**The share of In replaced by Al at which Ga3InSe4 (P3m1) has the wanted band gap**

I looked for the share of In replaced by Al at which the band gap of Ga3InSe4 (P3m1) hits 0.74 eV (tolerance 0.02 eV), using PBE+D3(BJ) in SIESTA 5.4.2. Runs are only available at 0, 33.3, 66.7 and 100 %.

The first run, at 33.3 %, gives 0.90 eV. That is too high, and one run doesn't tell which way to go, so I tried 66.7 %: 1.06 eV. Wrong way. Going to the other side, 0 % gives 0.73 eV. That meets the target of 0.74 eV within the tolerance, so no further runs are needed.